For Ag5I2F3 (Immm), the question was at which pressure its mean nearest-neighbour distance would equal 2.511 Å, to within 0.002 Å. Runs with MACE-MPA-0+D3(BJ) in MACE were made to answer it. Only the settings 0, 1.5, 3 and 4.5 GPa were available for the runs.

The search began at 0 GPa, which gave 2.530 Å. The result up to this point had been too high. As pressure usually brings the atoms closer together, 1.5 GPa lay on the side that should correct this, and it gave 2.511 Å. The search was therefore finished, having reached 2.511 Å within the tolerance.